A mean nearest-neighbour distance of 2.5188 Å, within 0.0400 Å, is wanted from one of 11 crystals that contain germanium. Calculations with LDA in VASP 6.6.1 test the candidates one after another. The mean atomic mass is already known for each candidate.

```
candidate   structure  mean atomic mass (u)
TiGeO4           P2_1                  30.7
Si5Ge3           Amm2                  44.8
GeSn             R-3m                  95.7
TiGeO4           Cmmm                  30.7
Ge5Sn3          P-43m                  89.9
WMoSi2Ge2        Amm2                  80.2
BeGeAs2           R3m                  57.9
Zn4SiGe3N8         P1                  38.7
GeTe              R3m                 100.1
La2SiGe        Pmn2_1                  94.6
Ba6GeSnO2      P4/mmm                 104.7
```

In crystals that contain germanium, a higher mean atomic mass tends to come with a larger mean nearest-neighbour distance. Earlier results show this, and it steers the next pick.

We start with TiGeO4 (P2_1), which gives 1.7544 Å.

The value is too low. Next comes Ge5Sn3, whose mean atomic mass is higher, at 89.9 u. It gives 2.5433 Å.

This is the crystal we looked for.